**Screening of crystals that contain germanium for a chosen effective electron mass**

Here the question is which of 12 crystals that contain germanium reaches an effective electron mass of 0.183 mₑ within 0.040 mₑ, answered by calculating one candidate at a time with LAK in VASP.

Listed below is the band gap for each candidate, as known from earlier calculations.

```
candidate,structure,band gap (eV)
Si2GeSnO8,Cmm2,3.5
K2GePbO4,C2,3.3
MgGeN2,P3m1,0.8
ZrGe2SnO6,R3m,2.7
Si4GeSn,P3m1,0.7
Li2GeTeO6,R3,2.8
TiGeO3,cubic perovskite,2.4
KSrGeO3F,P-6m2,3.0
Ge3C5,P-43m,1.4
HfSi2GeO8,I-4m2,2.3
ZrTiGe2O6,Fm-3m,2.0
Mg2TiGeO6,R3,3.8
```

Since, for crystals that contain germanium, a larger band gap has mostly been found together with a larger effective electron mass, this trend served as a guide for the choice.

Calculation starts with TiGeO3, which gives 0.310 mₑ. Too high. A crystal with a smaller band gap is chosen, ZrTiGe2O6 (2.0 eV), and gives 0.313 mₑ. With ZrTiGe2O6, the result departs from the target instead of approaching it, so the band gap cannot be the only factor. As the value is above the target, MgGeN2 is chosen next for its smaller band gap of 0.8 eV, and it gives 0.173 mₑ. Because this result lies within the tolerance, this crystal is the one sought, identified after three runs.